Which strain along [0001] under uniaxial stress gives SiGe3 (P3m1) a mean nearest-neighbour distance of 2.4119 Å, to within 0.0006 Å? Runs with PBEsol in VASP 6.6.1 settle the question. For this task, you pick your runs from -1.5, -1, -0.5 and 0 % and from nothing else.

At -1 %, the first calculation yields 2.4072 Å. So far the result is too low. We know that stretching a crystal usually moves its atoms apart. This tells us which side to search, and the next run uses 0 %, which gives 2.4157 Å. Drawing a straight line through the last two results puts the target near -0.45 %. The run at -0.5 %, the nearest setting, gives 2.4115 Å. With this result the search is complete.